Among 14 films with (11-20) faces that contain phosphorus, one with an electron affinity of 3.601 eV, within 0.060 eV, is to be found. Candidates are calculated one by one with PBE in VASP 6.6.1. For each candidate, the band gap is available from earlier calculations, as listed here.

```
candidate,crystal structure,film,band gap (eV)
In4AsP2N(11-20),R3m,4.1 Å,1.50
AlB2P3(11-20),P3m1,8.5 Å,0.48
AlInSbP(11-20),R3m,8.5 Å,0.92
GaIn4P5(11-20),R3m,8.3 Å,1.31
Al5Ga5As6P4(11-20),–,"10 Å, P at the surface",0.86
AlB2AsP2(11-20),P3m1,8.7 Å,0.52
SrCuP(11-20),P6_3/mmc,4.1 Å,0.90
InBPN(11-20),P3m1,6.8 Å,0.48
AlIn4As2P3(11-20),R3m,4.2 Å,1.81
Al2PN(11-20),P3m1,7.0 Å,1.53
SrIn2P2(11-20),P6_3/mmc,8.3 Å,0.42
B2PN(11-20),R3m,5.8 Å,1.17
Al5As2P3(11-20),R3m,5.9 Å,0.38
AlIn4P5(11-20),R3m,4.1 Å,1.93
```

Since earlier results for films with (11-20) faces that contain phosphorus show the electron affinity mostly falling as the band gap rises, we choose candidates with this in mind. A calculation for InBPN(11-20) comes first and yields 4.348 eV. The result is above the target. The next candidate should have a larger band gap, so we take AlInSbP(11-20) (0.92 eV) and obtain 3.992 eV. A straight line through the last two results puts the target at a band gap of about 1.40 eV. Of the remaining crystals, GaIn4P5(11-20) comes nearest (1.31 eV), and it gives 3.962 eV. We are above the target, so we move to Al2PN(11-20), with a larger band gap of 1.53 eV. Its result is 3.786 eV. From a straight line through the last two results we estimate a band gap of 1.76 eV. The nearest candidate left is AlIn4As2P3(11-20), with 1.81 eV, giving 3.586 eV. The result fits the target of 3.601 eV, so this is the crystal we wanted. In all, the search took five runs.